### Finding the thickness of a film with (110) faces that gives ZnSe (zinc blende) the wanted band gap

In this exercise, the thickness of a film with (110) faces is varied until the band gap of ZnSe (zinc blende) lies within 0.030 eV of 2.412 eV. The band gap is calculated with PBEsol in Quantum ESPRESSO. You may choose from 4, 6, 8 and 10 Å, and no other settings are possible.

At 8 Å, the first run gives 1.902 eV.

The value is too low. One run alone does not tell the direction, so we try 4 Å next and get 2.427 eV. With this, the result is within the tolerance and we stop after two runs.